The aim here is to find the share of Si replaced by Ge at which Ca3SiO (Imma) has a lattice parameter a of 6.617 Å to within 0.002 Å. We address this with PBE+D3(BJ) in CP2K. Runs are available at 0, 25, 50, 75 and 100 % and at no other settings.

Our first calculation was done at 100 %. It yields 6.656 Å. Because the first run was already at a limit of the range and came out too high, the remaining choices all fall on one side. 75 % was next in line and produced 6.647 Å. The last step went the right way but not far enough, so we continued to 50 %. This gives 6.637 Å. From a straight line through the last pair of results, the target should be reached near 0 %. The nearest setting available to us is 0 %, and it yields 6.618 Å. This meets the target of 6.617 Å within the tolerance, which concludes the search.

We list the complete sequence of runs below, from first to last.

| share replaced (%) | a (Å) |
|---|---|
| 100 | 6.656 |
| 75 | 6.647 |
| 50 | 6.637 |
| 0 | 6.618 |